This section looks among 12 crystals of four elements for one whose effective hole mass lies within 0.060 mₑ of 1.754 mₑ. Each candidate was calculated in turn with PBE in CP2K. I took the structures from an earlier relaxation with r2SCAN.

I list below the minimum direct gap of the candidates, as known from earlier calculations.

```
candidate     structure  minimum direct gap (eV)
Mg3Zn2Cd3Te8         Pm                    1.105
ZrSnPb2Se6           Cm                    0.902
Sn4Te2SeS            Pm                    0.796
HfSi2GeO8          Pmmm                    1.799
ZrSi2GeO8          P3m1                    4.082
Mg3Zn3Ga4N8          C2                    1.062
MgCdSn2O6            R3                    1.864
RbTiCuN2          P-4m2                    1.208
RbScHf2O6          Amm2                    3.607
SrAl2SnO6         I-42m                    1.063
Hf2SnPbO6          Amm2                    2.495
Sc2InBN4           P3m1                    1.056
```

The choice was guided by earlier results for crystals of four elements, in which a larger minimum direct gap mostly came with a larger effective hole mass.

I began with Sc2InBN4, which gave 0.605 mₑ.

With the result too low, a larger minimum direct gap was called for, and Hf2SnPbO6 (2.495 eV) came next, giving 0.567 mₑ.

Contrary to the rule, Hf2SnPbO6 took the value further from the target, which shows that the minimum direct gap alone does not decide. To bring the value up, I chose ZrSi2GeO8, whose minimum direct gap is larger at 4.082 eV. Its result was 1.801 mₑ.

Its value matches the target of 1.754 mₑ within the tolerance, so this is the crystal I was looking for.